The aim is to find the biaxial strain in the (010) plane at which the density of WMo3 (C2/m) equals 12.895 g/cm³ to within 0.010 g/cm³. Calculations were performed with PBEsol in VASP 6.6.1. Calculations are available only at -1.5, -1, -0.5 and 0 %.

A first run was made at 0 %. It gives 12.679 g/cm³.

It is known that stretching a crystal usually lowers its density. As the value so far is too low, the next run used −0.5 % and yielded 12.752 g/cm³.

Drawing a straight line through the last two points places the target at about −1.48 %. The run at −1.5 %, the nearest available setting, gives 12.895 g/cm³.

The deviation from the target of 12.895 g/cm³ is within the tolerance, and the search ends after three runs.